Using VASP 6.6.1 with RPBE, we search for the volume per atom at which Au (fcc) reaches a pressure of 19 GPa, within 1 GPa. Calculations are available only at the following settings: 15.845, 16.181, 16.275, 16.518, 17.015, 17.529, 17.754, 18.494, 19.973 and 20.712 Å³.

The first run, at 20.712 Å³, gives -10 GPa. The value so far is too low. Since a smaller volume means a higher pressure, the next setting should lie on the side this indicates, so we try 18.494 Å³. It gives 0 GPa. Since the last step helped but did not go far enough, the next run is at 17.754 Å³. It gives 5 GPa.

A straight line through the last two runs reaches the target at about 15.682 Å³. The nearest available setting is 15.845 Å³, which gives 29 GPa. If we draw a straight line through the last two results, it meets the target near 16.640 Å³. We run at 16.518 Å³, the closest setting available, and obtain 19 GPa. That is close enough to 19 GPa, and the search stops after five runs.